Finding the pressure at which TiCu (P4/nmm) reaches a set volume per atom

For TiCu (P4/nmm) I look for the pressure that brings the volume per atom to 13.406 Å³, give or take 0.030 Å³, using PBEsol in Quantum ESPRESSO. My calculations are restricted to 0, 1.5, 3, 4.5 and 6 GPa, so the answer has to come from those runs.

At 3 GPa the first run gives 13.520 Å³. Pressure lowers the volume per atom. With the current value too high, that points me to 6 GPa, and the run there gives 13.289 Å³.

The linear estimate from the last two runs is about 4.5 GPa. Nearest setting available: 4.5 GPa. Result: 13.423 Å³. That is within the tolerance, so I stop here after three runs.